### Finding the strain along [010] under uniaxial stress at which Mg4ZnPd (C2/m) reaches a target mean nearest-neighbour distance

Which strain along [010] under uniaxial stress gives Mg4ZnPd (C2/m) a mean nearest-neighbour distance of 2.7670 Å? We accept results within 0.0005 Å. The calculations use GPAW with PBE. We can only run the calculation at -1, -0.5, 0, +0.5 and +1 %. No other settings are available.

Our first calculation is at -1 %. It yields 2.7645 Å.

The last run gives a value that is too low. The next setting follows from the fact that stretching a crystal usually moves its atoms apart. It is -0.5 %, and it gives 2.7670 Å. That is within the tolerance, so the search stops here.